We search for the strain along [0001] under uniaxial stress that gives TiWN (P3m1) a transverse strain of 0.99 % within 0.09 %. The transverse strain is calculated with PET-OMAD-S in UPET. Only the settings -3, -1.5, +1.5 and +3 % are available for calculation.

Run 1 is at +3 % and gives −0.89 %. The search has so far given a value that is too low. We used the fact that a crystal that is stretched in one direction usually shrinks across it to choose the next setting. That setting is +1.5 %. The result is −0.45 %. Drawing a straight line through the last two runs gives about −3.4 %. At −3 %, the nearest available setting, the result is 1.00 %. This is within the tolerance. The search is complete.